Which of the crystals of space group Immm has the wanted maximum atomic spin moment?

We have 12 crystals of space group Immm. We look for one with a maximum atomic spin moment of 3.03 μB, within 0.10 μB. Each candidate is calculated separately with r2SCAN, using the unnamed code.

The table lists the mean nearest-neighbour distance for each candidate. These values come from earlier calculations.

| candidate | mean nearest-neighbour distance (Å) |
|---|---|
| Ti3WO8 | 1.960 |
| In5Fe6Pb | 2.683 |
| BaSrCo6O8 | 1.983 |
| BaSrFe6O8 | 2.062 |
| Ti2NbVO8 | 1.964 |
| Li2CuO2 | 1.937 |
| CsFeS2 | 2.550 |
| Al2InFe3Co6 | 2.437 |
| Sr2FeO3 | 2.163 |
| Sr2MnO3 | 2.137 |
| BaY2NiO5 | 2.209 |
| Ti2CrN3 | 2.076 |

Earlier results for crystals of space group Immm show that those with a larger mean nearest-neighbour distance mostly have a larger maximum atomic spin moment. We use this to choose the next candidate. Start with Ti3WO8. Its maximum atomic spin moment is 0.59 μB. The result lies below the target. So we turn to CsFeS2, which has a larger mean nearest-neighbour distance of 2.550 Å. Its value is 3.27 μB. The last two results define a straight line. On it, the target falls at a mean nearest-neighbour distance of about 2.497 Å. Al2InFe3Co6 comes closest, with 2.437 Å, and gives 3.00 μB. This crystal is the one we were looking for.